Using r2SCAN+rVV10 in the unnamed plane-wave code, we look for the biaxial strain in the (001) plane at which the in-plane stress of ZnCd3O4 (P-43m) equals 0.405 GPa to within 0.040 GPa. The choice is limited to -1, -0.5, +0.5 and +1 %. Runs at other settings are not possible.

At +0.5 %, the first calculation gives 0.196 GPa. The result so far is too low, and more stretching needs more tensile stress. On that basis the search continues with +1 %, which returns 0.384 GPa. The result lies within the tolerance, which completes the search after two runs.